**Screening crystals of space group Pm by minimum optical phonon frequency**

Here we go through 17 crystals of space group Pm, calculating the minimum optical phonon frequency of one at a time with PET-MAD-S 1.6 in UPET, until one reaches 134.56 cm⁻¹ within 4.00 cm⁻¹.

The table below lists the bulk modulus of each candidate, taken from earlier calculations.

| candidate | bulk modulus (GPa) |
|---|---|
| WMoSi3Ge | 188 |
| Al5Ga2InSb2As6 | 61 |
| Pt4SiSn3 | 129 |
| Mg2ZnCdSe4 | 51 |
| HfNb3Si2Ge2 | 160 |
| Hf3Pt4Si | 164 |
| Zn3BeCd4Te8 | 43 |
| Zr3Hf5Si8 | 136 |
| Ta2W2Si5Ge3 | 168 |
| Ti2PtMoSi4 | 154 |
| Zn8Te3Se3S2 | 58 |
| ZrSn2N4 | 100 |
| TiVSiGe | 132 |
| Ti2PdPtSi4 | 142 |
| AlAuRu3B7 | 126 |
| Cd4TeSe2S | 47 |
| ZrHfAs2P2 | 114 |

In earlier results for crystals of space group Pm, a higher bulk modulus usually came with a higher minimum optical phonon frequency. The search makes use of this.

First we calculate Hf3Pt4Si and obtain 45.16 cm⁻¹. Too low, so we pick a higher bulk modulus. For WMoSi3Ge, with 188 GPa, we get 133.22 cm⁻¹. WMoSi3Ge gives 133.22 cm⁻¹, which meets the target. We needed two runs.